This search aims to identify, among 10 crystals that contain tungsten, one whose formation energy equals −0.78 eV/atom within 0.09 eV/atom. The formation energy of each candidate is computed individually with WC in Quantum ESPRESSO. Values of the mean nearest-neighbour distance from earlier calculations are available for all candidates and are collected below.

| candidate | mean nearest-neighbour distance (Å) |
|---|---|
| WN (wurtzite) | 1.99 |
| ZrWSi (P3m1) | 2.55 |
| TaWSiC (P3m1) | 2.30 |
| WSi2 (P6/mmm) | 2.52 |
| WMoSi3Ge (Amm2) | 2.61 |
| WO3 (P4/nmm) | 1.83 |
| VW2N3 (R32) | 2.13 |
| NbWSiC (P3m1) | 2.31 |
| Na2WO4 (spinel) | 1.97 |
| AlFe2W (Heusler) | 2.51 |

The choice of the next candidate is guided by earlier results for crystals that contain tungsten, in which a larger mean nearest-neighbour distance is mostly accompanied by a higher formation energy. The first crystal taken up is WSi2, and its formation energy is found to be 0.27 eV/atom. The result lies above the target. Moving to a smaller mean nearest-neighbour distance, the next candidate is VW2N3 (2.13 Å), which gives −0.72 eV/atom. With this result inside the tolerance, the search identifies this crystal as the one sought.